Here the question is which of 8 crystals that contain antimony reaches a density of 5.01 g/cm³, within 0.10 g/cm³. We answer it by calculating one candidate after another with PBE in VASP.

The known mean atomic mass of the candidates is collected in the following table.

| candidate | mean atomic mass (u) |
|---|---|
| Ca2CuSbO4 (P4/mmm) | 41.18 |
| SnSb (zinc blende) | 120.23 |
| AuSbTe2 (R-3m) | 143.48 |
| In5SbAs2P2 (Imm2) | 90.77 |
| Tl6BiSb5 (P-4m2) | 170.34 |
| AlGa5Sb5As (Cm) | 88.28 |
| KIn2SbC (P4mm) | 80.50 |
| MgGeSbN (P3m1) | 58.18 |

Among crystals that contain antimony, a higher mean atomic mass mostly goes with a higher density, as earlier results show. The search uses this to pick candidates.

The search starts with KIn2SbC, whose density comes out at 4.57 g/cm³.

The result falls short of the target. We turn to a crystal with a higher mean atomic mass, In5SbAs2P2 with 90.77 u, and obtain 5.10 g/cm³.

With this result, the search has found the crystal it looks for.